### Solution sheet: minimum direct gap of crystals of space group C2/c

Which of 9 crystals of space group C2/c has a minimum direct gap of 1.0 eV, within 0.2 eV? The minimum direct gap is calculated for one candidate at a time, with HSE06@PBE in GPAW 26.7.0. Before these calculations, the structures were relaxed with PBEsol.

For every candidate, the mean atomic mass is already available:

```
candidate	mean atomic mass (u)
PbSeO4	58
Cd2P3I	74
La2SO6	45
Y2GeO5	41
Pb2TeO5	78
Na3BS3	25
Ta2O5	63
Pb2TeS5	88
Pb2TeSe5	117
```

Among crystals of space group C2/c, earlier results link mean atomic mass and minimum direct gap. A higher mean atomic mass mostly means a smaller minimum direct gap. We pick candidates on that basis.

The calculation for Pb2TeO5 comes first. It gives a minimum direct gap of 3.5 eV. The value is too high. A higher mean atomic mass should help, so we try Pb2TeSe5 (117 u). It gives 0.9 eV. So this is the crystal we wanted. It meets 1.0 eV.